Take Si3SnO8 (C2/m). We change its share of Si replaced by Hf until the formation energy is -2.986 eV/atom, within 0.040 eV/atom. The calculations are PBE, done in Quantum ESPRESSO. Nothing between the listed points is computed. The available settings are 0, 33.3, 66.7 and 100 %.

The first run is at 66.7 %. It gives -2.665 eV/atom. That is too high. One run does not tell us which way to go, so we try 0 %. It gives -2.237 eV/atom.

That made things worse. So we try 100 % instead, going the other way. It gives -2.971 eV/atom. That does it. At 100 % we get -2.971 eV/atom, which counts as -2.986 eV/atom. We needed three runs.